At what biaxial strain in its plane is the mean nearest-neighbour distance of Bi2Te3 (single layer) equal to 3.1173 Å, within 0.0009 Å? PBE calculations in GPAW give the answer. Calculations can be done at -1, -0.5, 0, +0.5 and +1 % and at no other setting.

Starting at +0.5 % gives 3.1241 Å.

-0.5 % comes next, because stretching a crystal usually moves its atoms apart and the value so far is too high. It gives 3.1148 Å.

A linear estimate from the last two runs puts the target near -0.23 %. The closest setting, 0 %, gives 3.1194 Å.

Between -0.5 % and 0 % the result crosses 3.1173 Å, yet neither setting lands within the tolerance. No setting in between is available. The nearest result is 3.1194 Å, from 0 %. Interpolating linearly gives about -0.23 %.